The target was a density of states near the Fermi level of 0.39 states/eV per atom for AlFeCo2 (Heusler), with a tolerance of 0.01 states/eV per atom, and the setting to find was the biaxial strain in the (001) plane. All runs used PBEsol+SOC in VASP. I used structures that had been relaxed beforehand with r2SCAN. The set of settings open to calculation was -3, -2, -1 and 0 %, and nothing else.

My first run was at 0 %. It gave 0.30 states/eV per atom.
The result from the first run, made at an end setting, was too low. Because no setting existed past that end, the search could only continue in one direction, and -1 % gave 0.31 states/eV per atom.
The result had moved toward the target without reaching it, so I pushed on to -3 % and got 0.39 states/eV per atom.
With that run inside the tolerance, the search was complete after three runs.